This brief records a search among 10 point defects in crystals that contain germanium for a defect formation energy of 1.324 eV (tolerance 0.100 eV). Each candidate is calculated in turn with UPET 0.3.1 at the PET-OMAD-S level.

Values of the maximum shift of a host atom, known from earlier calculations, are listed for all candidates below.

| candidate | crystal structure | defect | max. shift of a host atom (Å) |
|---|---|---|---|
| SiGe2Sn | R3m | Ge vacancy (next to 3 Si and 1 Sn), cell of 27 atoms | 2.119 |
| SiGe | Iba2 | Si vacancy, cell of 31 atoms | 0.969 |
| Si2Ge3Sn | P3m1 | Si-on-Ge antisite (next to 4 Si), cell of 24 atoms | 0.040 |
| Ti2Si3Ge | C2 | Si vacancy (next to 2 Ge, 3 Si and 5 Ti), cell of 35 atoms | 0.081 |
| Si5GeC6 | P3m1 | Ge-on-Si antisite (site 4 of 5), cell of 48 atoms | 0.063 |
| Pd6Si2Ge | P3 | Pd vacancy (4-fold site), cell of 26 atoms | 0.250 |
| WSiGe | C2/m | Si-on-Ge antisite, cell of 36 atoms | 0.033 |
| Ti2SiGe | C2/m | Ti-on-Ge antisite, cell of 32 atoms | 0.186 |
| Si2Ge | P3m1 | Si vacancy (site 3 of 8), cell of 35 atoms | 0.760 |
| Si7Ge4Sn | Cm | Si interstitial, cell of 25 atoms | 1.521 |

Among point defects in crystals that contain germanium, a larger maximum shift of a host atom has in earlier results mostly gone together with a higher defect formation energy. The search makes use of this tendency. The first result, for the Si interstitial in Si7Ge4Sn, is 3.068 eV. Being too high, the last result points to a smaller maximum shift of a host atom. The Pd vacancy in Pd6Si2Ge, with 0.250 Å, is calculated next and gives 1.519 eV. The straight line through the two most recent results reaches the target near a maximum shift of a host atom of 0.090 Å. The Si vacancy in Ti2Si3Ge, with 0.081 Å, is the closest candidate left. Its result is 2.214 eV. The Si vacancy in Ti2Si3Ge does not follow the expected trend: its result lies further from the target. This shows that maximum shift of a host atom is not all that counts. The search continues. Being too high, the last result points to a smaller maximum shift of a host atom. The Si-on-Ge antisite in WSiGe, with 0.033 Å, is calculated next and gives −0.566 eV. Since the value falls short of the target, the next candidate has a larger maximum shift of a host atom. This is the Ge-on-Si antisite in Si5GeC6 (0.063 Å), which yields 1.341 eV. This crystal therefore meets the requirement, and the search concludes after five runs.